Task: among 13 point defects in crystals that contain sulfur, find one with a change in volume per atom of -1.47 %, within 0.08 %. Each candidate is calculated in turn with CHGNet 0.3.0+D3(BJ) in the chgnet package. Earlier calculations provide the distance to the site's neighbours. The table shows it for each candidate.

```
candidate  crystal structure                                                                defect  mean distance to neighbours (Å)
Cd3HgSeS3               P3m1                                            Al-doped, cell of 32 atoms                             2.27
WMo3Se3S5                 Pm                                             V-doped, cell of 24 atoms                             2.39
MoSeS                  P-3m1                                            Te-doped, cell of 36 atoms                             2.70
Cd2HgSeS2               P3m1                                             P-doped, cell of 36 atoms                             2.50
WMoSe3S                 P3m1                                            As-doped, cell of 24 atoms                             2.53
SnS2               CdI2 type                     12.5% P, −1.6% biaxial strain in the (0001) plane                             2.57
CaBe2CS                 P3m1  As-doped, +1.2% biaxial strain in the (0001) plane, cell of 30 atoms                             2.25
Hf5Se8S2                P3m1                                                              12.5% Sb                             2.90
SnSeS                   C2/m                                                              8.33% Nb                             2.55
AlS                   P6_3mc                                            Br-doped, cell of 48 atoms                             2.50
SiS2               CdI2 type                                            In-doped, cell of 27 atoms                             2.53
ZrSnSe2S2               P3m1                                            In-doped, cell of 24 atoms                             2.68
MoTeS                  P-3m1                       25% I, −0.8% biaxial strain in the (0001) plane                             2.72
```

Earlier results for point defects in crystals that contain sulfur help here. In these, the change in volume per atom is mostly larger when the distance to the site's neighbours is larger. We begin with Br-doped AlS and get 0.39 %. This is too high, so we need a smaller distance to the site's neighbours. Al-doped Cd3HgSeS3 has 2.27 Å. Its result is -1.50 %. This is the crystal we were looking for.